Search over 9 crystals that contain carbon for a shear modulus of 98.6 GPa, within 4.0 GPa. One MACE-MPA-0 calculation per candidate, run in MACE.

Each candidate's formation energy is already known from earlier calculations, as listed below.

```
candidate    structure  formation energy (eV/atom)
TaSi5C6             Pm                     -0.0895
Hf4CN3           Pm-3m                     -1.6710
RuMoSiC           P3m1                     -0.0863
CdHgC2O6           R-3                     -1.3143
TiNb3C2N2        P-6m2                     -0.9070
Si4GeC5            I-4                     -0.1446
Zr3CN2          P6_322                     -1.4172
Ti3Ta3Al2C4      P-3m1                     -0.7211
Hf2Ti3C2N3        Imm2                     -1.4665
```

The choice of candidates follows a trend seen earlier for crystals that contain carbon. Those with a higher formation energy mostly have a lower shear modulus.

Hf2Ti3C2N3 is calculated first and gives 179.4 GPa. To bring the value down, Si4GeC5 is chosen for its higher formation energy (-0.1446 eV/atom). Result: 150.3 GPa. Too high. RuMoSiC, whose formation energy is -0.0863 eV/atom, is higher in formation energy and gives 84.5 GPa. Below target. Next is TaSi5C6, with a lower formation energy of -0.0895 eV/atom: 107.0 GPa. Outcome of the search: no match. By the guiding rule and the data, the wanted formation energy lies between -0.0895 eV/atom and -0.0863 eV/atom, and no untried candidate has a value between these two. Runs made: four runs. Closest value: 107.0 GPa, for TaSi5C6.